## Debye temperature across crystals of space group Cm: looking for a match to the target

Which of 12 crystals of space group Cm has a Debye temperature of 309.8 K, within 10.0 K? The Debye temperature was calculated with PET-OMat-S in UPET, one candidate at a time. Below, each candidate is listed with its mean nearest-neighbour distance as found in earlier calculations.

```
candidate    mean nearest-neighbour distance (Å)
Al4BiSb3                                  2.7089
In4SbAs2P                                 2.6539
Al2GaIn2Sb5                               2.7304
AlIn4SbAs5P                               2.5967
Y3Al5N8                                   1.9685
Cs4Sb3AsP2                                3.0105
TiSnSe2S2                                 2.4983
Si8SnC3                                   2.0533
SiSn3Pb2                                  2.7526
Si7Sn5                                    2.4858
Mg3Cd3Te5Se                               2.7685
Zr7HfC3N5                                 2.2942
```

Earlier results for crystals of space group Cm show that those with a larger mean nearest-neighbour distance mostly have a lower Debye temperature. This guides the choice of the next candidate.

A first calculation for Al4BiSb3 yields a Debye temperature of 249.3 K. Below the target, so the search turns to a smaller mean nearest-neighbour distance. For In4SbAs2P, with a mean nearest-neighbour distance of 2.6539 Å, the result is 225.2 K. Here In4SbAs2P moved the result away from the target, against expectation from the rule of thumb. The mean nearest-neighbour distance alone does not settle it, and we go on. Since the value is too low, the next candidate should have a smaller mean nearest-neighbour distance. That is TiSnSe2S2, at 2.4983 Å, and it yields 240.0 K. Too low, so we looked for a smaller mean nearest-neighbour distance. The choice is Zr7HfC3N5, whose mean nearest-neighbour distance is 2.2942 Å, and the result is 635.3 K. A linear estimate from the last two results points to a mean nearest-neighbour distance near 2.4623 Å. The closest remaining candidate is Si7Sn5, at 2.4858 Å, which yields 315.1 K. The search is finished: this is the crystal that was sought, found after five runs.